# Finding the biaxial strain in the (0001) plane at which K4NaCl5 (R-3m) reaches a target volume per atom

Target: a volume per atom of 30.24 Å³ for K4NaCl5 (R-3m), with a tolerance of 0.06 Å³. We vary the biaxial strain in the (0001) plane and calculate each case with PBE in SIESTA 5.4.2. The settings we can actually compute are -1.2, 0, +1.2 and +2.4 %, and no others.

The first run, at 0 %, gives 30.67 Å³. So far the result is too high. The physics helps here: stretching a crystal usually gives it more volume. Following that, we run -1.2 % and obtain 30.26 Å³. This is close enough to 30.24 Å³, within the tolerance. The search ends after two runs.